Finding a target defect formation energy within oxygen vacancies in crystals that contain oxygen

Using r2SCAN in the unnamed code, we calculate the defect formation energy of 12 oxygen vacancies in crystals that contain oxygen one by one until a value of 3.87 eV, within 0.10 eV, is found.

The maximum shift of a host atom of each candidate is known from earlier calculations and is listed in the following table.

```
candidate    crystal structure                                                     defect  max. shift of a host atom (Å)
CaMn2Si4O12                 C2                  O vacancy (site 3 of 6), cell of 37 atoms                          0.125
HfO2                    Pca2_1                  O vacancy (3-fold site), cell of 23 atoms                          0.070
Ba4Zr3SnO12             P4/mmm                  O vacancy (site 2 of 5), cell of 39 atoms                          0.070
SiGeO4                    Cmmm        O vacancy (next to 2 Ge and 1 Si), cell of 47 atoms                          0.218
ZrTi3O8                     Pm                  O vacancy (site 8 of 8), cell of 23 atoms                          0.207
SiGeSnO6                    P1                  O vacancy (site 6 of 6), cell of 26 atoms                          0.483
Sc2AsPO8                 I-4m2                  O vacancy (next to 1 P), cell of 47 atoms                          0.143
GaInCu2O4                 Pmma  O vacancy (next to 1 Cu, 2 Ga and 1 In), cell of 31 atoms                          0.800
Al2O3                      R3m                  O vacancy (site 1 of 3), cell of 34 atoms                          0.120
Si2GeSnO8                   P1                  O vacancy (site 6 of 8), cell of 23 atoms                          0.554
MgZnSn2O6                   R3                  O vacancy (site 1 of 2), cell of 39 atoms                          0.253
YScSi2O7                  C2/m                  O vacancy (site 5 of 5), cell of 43 atoms                          0.224
```

Earlier results for oxygen vacancies in crystals that contain oxygen show that those with a larger maximum shift of a host atom mostly have a lower defect formation energy. This tendency guides the choice among the candidates.

The first candidate is the O vacancy in CaMn2Si4O12, with a defect formation energy of 5.09 eV.

The result lies above the target. Moving to a larger maximum shift of a host atom, we calculate the O vacancy in MgZnSn2O6 (maximum shift of a host atom 0.253 Å) and find 4.28 eV.

The value exceeds the target, so we turn to a larger maximum shift of a host atom and calculate the O vacancy in SiGeSnO6 (0.483 Å), which yields 3.84 eV.

This crystal is therefore the one that was sought, and the search ends after three runs.